Searching over the strain along [0001] under uniaxial stress to reach a target density for HfN (NiAs type)

We searched for the strain along [0001] under uniaxial stress at which HfN (NiAs type) had a density of 13.74 g/cm³, allowing a deviation of 0.01 g/cm³. All runs used r2SCAN in VASP. We restricted ourselves to -1.6, -0.8, 0, +0.8 and +1.6 %, because no calculations could be carried out at any other setting.

We started at 0 % and got 13.89 g/cm³.

We were too high at this stage. Since stretching a crystal usually lowers its density, we moved to +1.6 %, on the side that should correct this. That run gave 13.74 g/cm³. This was within the tolerance, so the search stopped here.